To find which of 10 crystals that contain arsenic has a minimum direct gap of 1.472 eV within 0.060 eV, we run r2SCAN calculations in GPAW, one candidate at a time. Before these calculations, all structures were relaxed with PBEsol.

We already know the mean atomic mass of each candidate, collected in the table below.

| candidate | structure | mean atomic mass (u) |
|---|---|---|
| CsSr2AsCl2 | P-6m2 | 75.66 |
| AlGa2As2P | C2 | 57.87 |
| Rb2Ca2SbAs | P4mm | 74.63 |
| Ga3As2P | Imm2 | 65.00 |
| Rb3As | P6_3/mmc | 82.83 |
| In2AsP | R3m | 83.88 |
| Ga2AsP | Pmn2_1 | 61.34 |
| Al5InAs6 | Cm | 58.27 |
| Ga2In2As3P | Pm | 78.10 |
| GaAlAs2 | Cm | 61.64 |

Among crystals that contain arsenic, earlier results indicate that the mean atomic mass and the minimum direct gap tend to move in opposite directions. This is used to guide the choice.

1. The search opens with Ga2AsP, and its minimum direct gap is 1.680 eV.
2. With the result above the target, we try Ga3As2P, whose mean atomic mass of 65.00 u is higher. Its result is 1.473 eV.

It therefore matches the target of 1.472 eV, and the search is complete.